### Screening of crystals of space group R3 that contain germanium for a target elastic constant C44

The task is to find, among 14 crystals of space group R3 that contain germanium, one with an elastic constant C44 of 95 GPa within 3 GPa. Candidates are calculated one by one with PET-OMat-S in UPET.

Each candidate's formation energy, as found in earlier calculations, appears in the table below.

```
candidate   formation energy (eV/atom)
Ir4Si3Ge                        -0.465
Ru4Si3Ge                        -0.514
Co3RuSi3Ge                      -0.488
Os4Si3Ge                        -0.232
Co3PdSi3Ge                      -0.410
Ge3Sn3N8                         0.176
Si3Ge3N8                        -0.540
Co3PtSi3Ge                      -0.428
Co3NiSi3Ge                      -0.459
Ge7Sn5                           0.036
Ta3Co3RuGe                      -0.079
Ru4Ge3C                          0.047
Co4SiGe3                        -0.290
Fe8Si6GeSn                      -0.287
```

Among crystals of space group R3 that contain germanium, a higher formation energy has mostly gone with a lower elastic constant C44 in earlier results, and the search uses this as a guide.

The calculation for Co4SiGe3 comes first and yields 71 GPa.

Too low, so the search moves to a lower formation energy. The choice is Si3Ge3N8, with -0.540 eV/atom, which gives 108 GPa.

A straight line through the two latest results gives about -0.452 eV/atom for the formation energy. The nearest candidate left, Co3NiSi3Ge at -0.459 eV/atom, gives 83 GPa.

A straight line through the last two results puts the target at a formation energy of about -0.498 eV/atom. Of the crystals left, Co3RuSi3Ge comes nearest (-0.488 eV/atom) and gives 96 GPa.

This is the crystal that was looked for, and the search stops here.